Setting the volume per atom of PbTiO3 (P4mm) by adjustment of the pressure

At what pressure does the volume per atom of PbTiO3 (P4mm) come to 12.346 Å³, within a tolerance of 0.040 Å³? This is settled by calculations at the PBEsol level in SIESTA. Calculations are, however, available only at 0, 2.5, 5, 7.5 and 10 GPa, so the answer must be drawn from these settings alone.

The calculation at 10 GPa returns 11.600 Å³.

It is known that pressure lowers the volume per atom. As the result obtained so far is too low, the search moves accordingly to 5 GPa, where the value is 11.902 Å³.

Drawing a straight line through the two most recent results, one expects the target at roughly -2.4 GPa. At 0 GPa, the nearest available setting, the value is 12.359 Å³.

With the target met to within the tolerance, nothing further is required.